# Finding the right biaxial strain in the (001) plane for a chosen density in TaNbP2 (Pc)

We look for the biaxial strain in the (001) plane that gives TaNbP2 (Pc) a density of 8.94 g/cm³, within 0.02 g/cm³. Each run is a SevenNet-l3i5 calculation in SevenNet 0.13.0. Runs were possible at a fixed set of settings only. These were -3, -1.5, 0, +1.5 and +3 %.

The first run is at +3 %. It gives 8.45 g/cm³. The search tries 0 % next and gets 8.69 g/cm³. The reason for this choice is simple. The value was too low, and stretching a crystal usually lowers its density. A straight line through the last two runs hits the target at about -3.1 %. The nearest available setting is -3 %. It gives 8.94 g/cm³. The target is reached, and the search ends after three runs.